This part searches for a value of the pressure that brings the maximum zone-centre phonon frequency without LO shift of WSiGe (I4mm) to 403.4 cm⁻¹. Results within 1.0 cm⁻¹ count as a match. The method is r2SCAN, and the program is GPAW 26.7.0. We were limited to runs at 0, 3, 6 and 12 GPa.

I started at 0 GPa. This gives 375.8 cm⁻¹. The first result, taken at the outermost setting, was under the target. The search can only move one way from there, so 3 GPa followed, giving 383.3 cm⁻¹.

The last two runs define a straight line. This line reaches the target at roughly 11.0 GPa. The run at the nearest setting, 12 GPa, gives 403.9 cm⁻¹. The result matches 403.4 cm⁻¹ within the tolerance. So the search stops after three runs.